The aim is to find the share of P replaced by Se that brings the distance to the site's neighbours of GaAlP2 (P3m1) to 2.5211 Å with a tolerance of 0.0010 Å. Calculations are carried out at the PBEsol level in the unnamed plane-wave code. The settings considered here are limited to 0, 2.78, 5.56 and 12.5 %.

An initial run at 2.78 % yields 2.5191 Å.

As the result lies below the target and the direction of change is not yet known, a second calculation is carried out at 12.5 %. It gives 2.5267 Å.

A straight line through the last two runs reaches the target at approximately 5.3 %. The nearest available setting, 5.56 %, gives 2.5217 Å.

As this matches 2.5211 Å within the tolerance, the procedure is complete after three runs.